To find the biaxial strain in the (0001) plane that brings the maximum atomic spin moment of LuFeNiO4 (R3m) to 2.961 μB within 0.010 μB, runs with PBE in VASP are made at several settings. Runs could be performed at 0, +1.2, +2.4 and +3.6 % and at no other settings.

The first run, at +3.6 %, gives 3.048 μB.
With the first run placed at the extreme end of the range and its result too high, the search could only move in one direction. +1.2 % was therefore tried next, giving 2.854 μB.
Drawing a straight line through the last two results puts the target near +2.5 %, so the next run is at +2.4 %, the closest setting available. It gives 2.957 μB.
Since this is within the tolerance of the target value, the search was complete after three runs.

The runs described above are collected in the table below, in the order in which they were carried out.

| strain (%) | max. spin moment of an atom (μB) |
|---|---|
| 3.6 | 3.048 |
| 1.2 | 2.854 |
| 2.4 | 2.957 |